### Which of the crystals of three elements has the effective electron mass I was after

Which of 11 crystals of three elements has an effective electron mass of 0.532 mₑ, within 0.020 mₑ? I worked through them one at a time with r2SCAN+D3(BJ) calculations in VASP. For each candidate, the band gap is known from earlier calculations and is shown below.

```
candidate          band gap (eV)
In4Se3S (P1)                1.41
MgGeO3 (Pnma)               3.99
Si2GeO6 (C222)              5.40
Ge3SnO8 (Cmmm)              2.01
Hf3Se5S (P31m)              0.91
La2GeBr2 (R-3m)             0.64
BiSbSe3 (R3m)               0.38
Bi6Te7Se2 (C2/m)            0.75
In2TeSe (Pmn2_1)            0.73
Ga2TeSe (Cm)                1.41
NbCl3O (P4_2/mnm)           2.77
```

For crystals of three elements, earlier results show that those with a larger band gap mostly have a larger effective electron mass, so I used that to guide the choice.

1. The first candidate is Bi6Te7Se2, and its effective electron mass comes out as 0.137 mₑ.
2. To bring the value up, NbCl3O is chosen for its larger band gap (2.77 eV). Result: 1.102 mₑ.
3. This is too high, so a crystal with a smaller band gap is next: Hf3Se5S, with 0.91 eV. It gives 0.513 mₑ.

Hf3Se5S comes out at 0.513 mₑ, on target. In total I needed three runs.